Screening crystals of three elements for a given value of elastic constant C11

The task is to find, among 15 crystals of three elements, a crystal whose elastic constant C11 lies within 20.0 GPa of 350.7 GPa. Candidates are calculated one after the other with PBE in VASP 6.6.1.

Earlier calculations provide the volume per atom for every candidate, as listed in the table.

```
candidate	structure	volume per atom (Å³)
BaMgSe2	R-3m	28.40
Ni2RuSi6	I4/mmm	13.97
MgIn2O4	spinel	13.24
KTlI2	P4/mmm	40.14
CdPbF4	P4/mmm	15.73
Zn2TeSe	P-4m2	26.49
Hf3PtS8	R-3m	22.33
TaSiC2	P3m1	12.42
Lu2ZnS4	spinel	22.74
TaWC2	P4/mmm	10.86
ZrMoN2	P-3m1	11.18
CuAg2Sn	Heusler	18.11
Al2TlP3	I-4m2	23.05
In4Sb3As	P-43m	34.72
Na2NiF6	Fm-3m	12.62
```

Since earlier results for crystals of three elements show that those with a larger volume per atom mostly have a lower elastic constant C11, the volume per atom of each candidate offered a guide to where its elastic constant C11 would lie.

TaWC2 is calculated first. Its elastic constant C11 is 605.2 GPa.

The result is too high. Turning to a larger volume per atom, the next candidate is Al2TlP3 (23.05 Å³), which gives 130.6 GPa.

According to a straight line through the last two results, a volume per atom of about 17.40 Å³ should meet the target. The closest of the remaining crystals is CuAg2Sn, with 18.11 Å³, which gives 74.6 GPa.

The rule of thumb does not hold for CuAg2Sn, whose result moved away from the target. Other factors besides the volume per atom play a part, and the search goes on. With the value too low, a candidate with a smaller volume per atom follows. ZrMoN2, whose volume per atom is 11.18 Å³, gives 444.0 GPa.

This is too high, so a crystal with a larger volume per atom is next: CdPbF4, whose volume per atom is 15.73 Å³. It gives 107.9 GPa.

The last two results, joined by a straight line, point to a volume per atom of about 12.44 Å³. Running TaSiC2 (12.42 Å³), the nearest remaining, gives 364.0 GPa.

With this, the search has found the crystal it was looking for after six runs.